**Matching a set band gap within crystals that contain bromine**

Question: which of 17 crystals that contain bromine has a band gap of 3.933 eV, within 0.200 eV? We calculate the band gap with PBEsol in VASP, one candidate at a time. The table lists the formation energy of every candidate, taken from earlier calculations.

```
candidate      structure  formation energy (eV/atom)
Ag3IBr2            P-6m2                      −0.311
CsRbTiI3Br3           C2                      −1.485
SrCaBrN             P2/m                      −1.473
NbMoBr2N2          P-6m2                      −0.103
Rb2InAgBr3Cl3       Fmm2                      −1.313
Li3Ag3BrF5          P3m1                      −1.746
GaBi3Br3           Pm-3m                      −0.266
Cs2GeSnI4Br2        Pmmm                      −1.097
Rb4PBr             P-6m2                      −0.664
Cu2AgBr3            Cmcm                      −0.287
K6Br3N             Fm-3m                      −0.862
ZnCd2Br4F2        I4/mmm                      −1.220
RbNa3Br4           Pm-3m                      −1.651
CsBrF6               R-3                      −1.633
CsBaBr3             Pnma                      −2.200
Cs3I2Br           I4/mmm                      −1.758
MgSn2Br6           P-31m                      −1.087
```

The choice is guided by earlier results for crystals that contain bromine, in which a higher formation energy mostly meant a smaller band gap. Starting with SrCaBrN, we get a band gap of 1.919 eV. Since that is too low, we pick a crystal with a lower formation energy, namely CsBaBr3 at −2.200 eV/atom. It gives 4.364 eV. Too high, so we go to a higher formation energy: Cs3I2Br (−1.758 eV/atom), which gives 3.860 eV. That matches the target of 3.933 eV, so this crystal is the one, found after three runs.